**The density of crystals of three elements: locating a crystal with a wanted value**

The task is to find which of 14 crystals of three elements has a density of 4.3 g/cm³, within 0.2 g/cm³. For this, the density of one candidate after another is calculated with PET-OMat-S, using UPET.

Each candidate has a known mean atomic mass, and these values are listed in the following table.

| candidate | mean atomic mass (u) |
|---|---|
| ZrSi5N8 (R-3m) | 24.6 |
| In4Bi3Sb (Pmma) | 151.0 |
| Sc2Sn2O7 (Fd-3m) | 39.9 |
| GdScTe2 (R-3m) | 114.4 |
| Zr4Si3Ge (P2/m) | 65.2 |
| LaAlPb (I4_1md) | 124.4 |
| Na6TeC (R-3m) | 34.7 |
| Zn2TeSe (P-6m2) | 84.3 |
| MnCdTe2 (Cm) | 105.6 |
| ScAlN2 (P-3m1) | 25.0 |
| TaV2C2 (P6_3/mmc) | 61.4 |
| Ga6PN5 (P3m1) | 43.3 |
| GeSnO4 (F-43m) | 42.6 |
| Na2HgO2 (I4/mmm) | 55.7 |

For crystals of three elements, the mean atomic mass and the density have mostly risen together in earlier results: a higher mean atomic mass went with a higher density. The next candidate is chosen on this basis. The first candidate is Zn2TeSe, for which a density of 6.4 g/cm³ is obtained. This result is too high, so a crystal with a lower mean atomic mass is chosen next: Sc2Sn2O7, whose mean atomic mass is 39.9 u. It gives 5.5 g/cm³. The value is too high. The next candidate is therefore ZrSi5N8, whose mean atomic mass of 24.6 u is lower, and 4.3 g/cm³ is found for it. This result lies within the tolerance, and the search among the crystals is stopped here after three runs.